Screening films that contain tellurium for a target minimum direct gap

The minimum direct gap of 11 films that contain tellurium is calculated one by one with PBEsol (unnamed code) until one reaches 1.782 eV within 0.040 eV.

Mean nearest-neighbour distance for each candidate, from earlier calculations:

```
candidate	crystal structure	film	mean nearest-neighbour distance (Å)
Mg5Zn10Te9Se6(100)	–	11 Å, Se at the surface	2.532
Zn4TeSe2S(11-20)	P3m1	6.0 Å	2.368
CdPbTe2(11-20)	R-3m	9.0 Å	2.857
ZnHg4Te4Se(11-20)	R3m	4.5 Å	2.644
PbTe(11-20)	NiAs type	9.0 Å	3.064
Mg2Cd2HgTeSe4(100)	C2	4.8 Å	2.528
MgZn2Te3(100)	–	11 Å, Te at the surface	2.624
HgCdTe2(11-20)	P3m1	6.9 Å	2.762
Zn5Te4Se(11-20)	R3m	8.5 Å	2.528
ZnSnTeSe(11-20)	R3m	4.1 Å	2.549
TlAgTe(010)	Pnma	9.7 Å	2.861
```

Guide for the search: in earlier results for films that contain tellurium, minimum direct gap mostly falls as mean nearest-neighbour distance rises, a larger mean nearest-neighbour distance going with a smaller minimum direct gap.

First candidate: TlAgTe(010). Minimum direct gap: 0.854 eV.

This is too low, so the next candidate has a smaller mean nearest-neighbour distance: Zn4TeSe2S(11-20), with 2.368 Å. It gives 2.215 eV.

Too high, so the search moves to a larger mean nearest-neighbour distance. ZnSnTeSe(11-20), with 2.549 Å, gives 1.760 eV.

This crystal fits. No further candidates checked.